Calculations with PBE in Quantum ESPRESSO are used to determine the biaxial strain in the (001) plane at which PtRhO4 (Pmmm) attains a density of states near the Fermi level of 0.574 states/eV per atom, to within 0.005 states/eV per atom. Only the settings -2.4, -1.2, 0, +1.2 and +2.4 % are open to calculation, which means that the value in question has to be located within this fixed set.

At +1.2 %, the starting point, the result is 0.603 states/eV per atom.
This is too high, and since a single run does not show which way to go, a second run is made at +2.4 %. It gives 0.629 states/eV per atom.
A straight line through the last two runs reaches the target at about -0.1 %. The nearest available setting is 0 %, which gives 0.575 states/eV per atom.
With this value inside the tolerance, the search comes to an end.